We searched for the biaxial strain in the (0001) plane that brought the band gap of AlGaIn2O6 (P-6m2) to 3.533 eV, within 0.020 eV, using HSE06@PBE calculations performed with GPAW. The geometries used here were taken from earlier relaxations with PBE. The grid of settings comprised -4.5, -3, -1.5 and 0 % only.

Starting at 0 %, we obtained 3.150 eV. Since the result from the extreme setting used first was too low, all remaining candidates lay on one side of it. The run with -1.5 % followed and yielded 3.290 eV. A straight line through the last two runs reached the target at about -4.1 %. The nearest available setting was -4.5 %, which gave 3.539 eV. With this result inside the tolerance, the search ended.

All runs described above are listed in the table below in the order in which they were performed.

```
strain (%)  band gap (eV)
0                   3.150
-1.5                3.290
-4.5                3.539
```